# SiC (R3m): density as controlled by biaxial strain in the (11-20) plane

The question addressed here is what biaxial strain in the (11-20) plane gives SiC (R3m) a density of 3.234 g/cm³, to within 0.004 g/cm³. Each step is a calculation with LDA, carried out in VASP. The available settings are limited to 0, +0.5, +1 and +1.5 %.

At 0 %, the starting point, the result is 3.259 g/cm³. The value so far is too high. Since stretching a crystal usually lowers its density, the next run used +1 %, which gave 3.205 g/cm³. A straight line through the last two runs reaches the target at about +0.46 %. The nearest available setting is +0.5 %, which gives 3.232 g/cm³. The value is accepted, being within the tolerance, and the search ends.